This search targets a mean nearest-neighbour distance of 2.1053 Å (within 0.0020 Å) for LaAl3C3 (P6_3/mmc), varying the pressure. All runs use PBEsol in Quantum ESPRESSO. Runs can be performed at 0, 3, 6 and 9 GPa, but not at any intermediate setting.

Our first run is at 0 GPa and gives 2.1316 Å. Given that pressure usually brings the atoms closer together, we step from a result that is too high to 6 GPa. There we find 2.1050 Å. This lies within the tolerance, which completes the search.